In this example we wanted to know at which pressure the band gap of MgSe (wurtzite) reached 2.84 eV, within 0.02 eV. We answered this with PBEsol calculations in FLEUR MaX-R8.1. We could only run calculations at 0, 1.5, 3, 4.5 and 6 GPa, so we limited the search to these settings.

The first run, at 0 GPa, gave 2.52 eV. We had started at one end of the range, and the result there was already too low. Because no setting lay further out on that side, the search could only continue in the other direction. The next run used 1.5 GPa and returned 2.64 eV.

A linear estimate from the last two runs put the target near 4.0 GPa. We used 4.5 GPa, the closest setting we could take, and obtained 2.83 eV. That was close enough, and the search ended here.